Target: a mean nearest-neighbour distance of 2.6477 Å for In4SbP3 (P-43m), within 0.0070 Å. Calculations with GFN1-xTB in tblite search over share of P replaced by As. Only the settings 0, 33.3, 66.7 and 100 % are available for runs.

Run one: 33.3 %, with 2.6231 Å. That is too low, and one run does not show which way to go. A second run at 100 % gives 2.6667 Å. On a straight line through the last two points, the target lies at about 71 %. A run at the nearest setting, 66.7 %, gives 2.6312 Å. Neither 66.7 % nor 100 % gives a result within tolerance of the target, 2.6477 Å, although the target lies between their results. The nearer one is 66.7 % (2.6312 Å). By a straight line between the two, the target would be reached at about 82 %.